Sought is a crystal among 11 crystals of four elements whose effective electron mass lies within 0.02 mₑ of 0.13 mₑ. Calculations use rev-vdW-DF2 in VASP, one candidate after another. All structures come from an earlier relaxation with r2SCAN, a different method.

For each candidate, earlier calculations provide the band gap:

```
candidate           band gap (eV)
Zn2CdHgS4 (R3m)              0.54
Ba2ZrSnO6 (Fm-3m)            4.12
MgZn5Te5S (P3m1)             0.55
BaCaHf2O6 (P4/mmm)           3.65
CsAg2BrCl2 (Cmcm)            2.09
CsKGe2Br6 (Pm)               3.02
Cs2AlGaS4 (C2)               3.09
SrCaHf2O6 (P4/mmm)           3.74
Lu2ScAlO6 (C2/m)             3.87
BaSrTi2O6 (I4mm)             1.81
Ga2InBN4 (P3m1)              0.96
```

Among crystals of four elements, a larger band gap has mostly gone with a larger effective electron mass in earlier results, so the search uses this as a guide. Starting with Cs2AlGaS4, the result is 0.35 mₑ. Above the target: a smaller band gap is needed, and BaSrTi2O6, at 1.81 eV, gives 0.60 mₑ. The rule of thumb fails for BaSrTi2O6, whose result moved away from the target. Since band gap does not settle it alone, the search goes on. To bring the value down, MgZn5Te5S is taken next, since its band gap is smaller (0.55 eV). The result is 0.14 mₑ. This is the crystal that was looked for, so the search ends here.